For Mo3Sb7 (Im-3m), the density depends on the pressure. Runs with PBE in Quantum ESPRESSO 7.5 find the pressure that gives 8.46 g/cm³, within 0.01 g/cm³. Only the settings 0, 1, 2, 3 and 4 GPa can be computed.

First run at 3 GPa. Result: 8.61 g/cm³. The value so far is too high. Since pressure raises the density, the next setting is 2 GPa. It gives 8.54 g/cm³.

A straight line through the last two runs reaches the target at about 0.9 GPa. The nearest available setting is 1 GPa. It gives 8.46 g/cm³. This is within the tolerance. The search ends.